Target: an ionisation energy of 5.542 eV, within 0.040 eV. Candidates: 11 films that contain cadmium. Method: r2SCAN in VASP 6.6.1, one crystal per run. The band gaps of the candidates, known from earlier calculations, are as follows:

```
candidate          crystal structure    film  band gap (eV)
HgCdTe2(11-20)                   R3m   4.7 Å            1.9
ZnCdSe2(11-20)                  P3m1   6.2 Å            2.4
CdHg2Te3(11-20)                 P3m1   4.6 Å            1.8
CdSiTeC(11-20)                   R3m   5.8 Å            0.9
Mg2Zn2CdTe5(010)                Imm2   4.4 Å            2.5
CdS(10-10)                 NiAs type  13.2 Å            1.0
MgCdSeS(11-20)                  P3m1  10.4 Å            2.5
CdF2(111)                   fluorite   9.3 Å            3.9
MgCd2Te2Se(11-20)               P3m1   6.7 Å            2.2
MgCdSe2(11-20)                   R3m   4.3 Å            2.9
Tl2CdGeTe4(100)                I-42m   8.3 Å            1.3
```

In earlier results for films that contain cadmium, candidates with a larger band gap mostly showed a higher ionisation energy. That trend guides the selection here.

We start with ZnCdSe2(11-20). It gives 6.096 eV.

Too high. We move to a crystal with a smaller band gap, namely CdHg2Te3(11-20) (1.8 eV), which gives 5.343 eV.

The last two results, joined by a straight line, indicate a band gap of about 2.0 eV. The next candidate is therefore HgCdTe2(11-20), whose band gap of 1.9 eV is closest, and the calculation gives 5.410 eV.

The result falls short, so we pick MgCd2Te2Se(11-20), with a larger band gap of 2.2 eV. Its result is 5.718 eV.

Result of the search: no match. The values computed so far, read against the search rule, place the required band gap between 1.9 eV and 2.2 eV. None of the candidates we have not yet tried lies in that range. The value for HgCdTe2(11-20), 5.410 eV, was the closest.